A search was made for the biaxial strain in the (001) plane that brought the mean nearest-neighbour distance of HfSeS (Pm) to 2.561 Å, within 0.001 Å, using calculations with MACE-MPA-0+D3(BJ) in MACE. The calculations were restricted to -1.5, -1, -0.5 and 0 %, and no other settings were available.

The search began at 0 %, where the result was 2.573 Å.

The current value was too high, and because stretching a crystal usually moves its atoms apart, the search turned to the side this implied. At -1 % the result was 2.565 Å.

The last two results, joined by a straight line, pointed to roughly -1.50 %. Since -1.5 % was the nearest available setting, the run was made there, giving 2.562 Å.

This met the target of 2.561 Å within the tolerance, and no further runs were made.